Task: find which of 8 sheets that contain titanium has a net spin moment per atom of 0.49 μB, within 0.01 μB. The net spin moment per atom is calculated for one candidate at a time, with PBE+D3(BJ) in the unnamed code.

Earlier calculations give the mean nearest-neighbour distance of each candidate:

| candidate | form | mean nearest-neighbour distance (Å) |
|---|---|---|
| TiCl3 | 3 layers | 2.412 |
| TiVSnS6 | single layer | 2.403 |
| NaTiWO4 | 2 layers | 2.070 |
| TiCrI6 | 3 layers | 2.741 |
| TiVTe4 | 2 layers | 2.710 |
| MgTiP2S6 | 2 layers | 2.158 |
| Ti2Br3Cl3 | single layer | 2.478 |
| TiBr3 | 2 layers | 2.571 |

Earlier results on sheets that contain titanium are used here. In that group, the net spin moment per atom is mostly larger where the mean nearest-neighbour distance is larger. Run 1 is MgTiP2S6. The net spin moment per atom comes out at 0.18 μB. Too low, so we look for a larger mean nearest-neighbour distance. TiCrI6 has 2.741 Å. It gives 0.50 μB. This crystal fits the target 0.49 μB. The search ends here, after two runs.